**Finding the pressure that sets the density of SrSnO3 (cubic perovskite)**

Goal: find the pressure that gives SrSnO3 (cubic perovskite) a density of 6.26 g/cm³, to within 0.02 g/cm³. Each run is a PET-OMat-S calculation in UPET. Calculations exist for 0, 2.5, 5 and 10 GPa and for no other settings.

First run: 0 GPa, giving 6.07 g/cm³. So far the result is too low. We know that pressure raises the density. This points to 2.5 GPa, which gives 6.18 g/cm³. From the last two runs, a straight line hits the target at roughly 4.3 GPa. At 5 GPa, the closest setting, the result is 6.27 g/cm³. That matches 6.26 g/cm³ within the tolerance, and the search is done.